The aim is to find the isotropic strain at which ZnSnP2 (chalcopyrite) attains a volume per atom of 23.0 Å³, to within 0.1 Å³. Calculations with PBE in the unnamed code provide the answer. We restrict the runs to -5.63, -4.99, -0.73, 0, +0.49 and +0.78 %, and no intermediate settings are computed.

The search starts at -5.63 %, where the result is 19.5 Å³. The current result is too low, and a stretched lattice has more volume per atom. The next run therefore uses -4.99 % and yields 19.9 Å³. Drawing a straight line through the two latest results puts the target near -0.03 %. At 0 %, the closest setting on offer, the result is 23.2 Å³. Since the runs at -4.99 % and 0 % bracket the target, we try -0.73 %, which lies between them, and obtain 22.7 Å³. The search ends without a match. Settings -0.73 % and 0 % bracket the target of 23.0 Å³, yet both miss it by more than the tolerance. The nearer result belongs to 0 %, at 23.2 Å³, and a straight line through the two results crosses the target at about -0.29 %.